Target: an elastic constant C11 of 94.1 GPa, within 5.0 GPa. Candidates: 10 crystals that contain thorium. Each is calculated in turn with MACE-MPA-0, using MACE 0.3.16.

Table: formation energy for each candidate, from earlier calculations.

```
candidate    structure  formation energy (eV/atom)
Th2AlH4         I4/mcm                       -0.52
ThAl3         P6_3/mmc                       -0.42
Th2InH4         I4/mcm                       -0.52
Th2Cu           I4/mcm                       -0.10
ThHfPd6       P6_3/mmc                       -0.87
Th2PIO2           P4mm                       -2.59
ThNi2      cubic Laves                       -0.35
Th2GaH4         I4/mcm                       -0.58
ThIr2      cubic Laves                       -0.82
ThInIr           P-62m                       -0.76
```

For crystals that contain thorium, a higher formation energy has mostly gone with a lower elastic constant C11 in earlier results, and the choice follows this. For ThIr2, the first candidate, the elastic constant C11 is 250.2 GPa. Since the value is too high, the next candidate has a higher formation energy: ThNi2, with -0.35 eV/atom. Result: 127.0 GPa. A straight line through the last two results puts the target at a formation energy of about -0.22 eV/atom. Of those left, Th2Cu (-0.10 eV/atom) is nearest and gives 93.8 GPa. This crystal meets the target 94.1 GPa, and the search ends.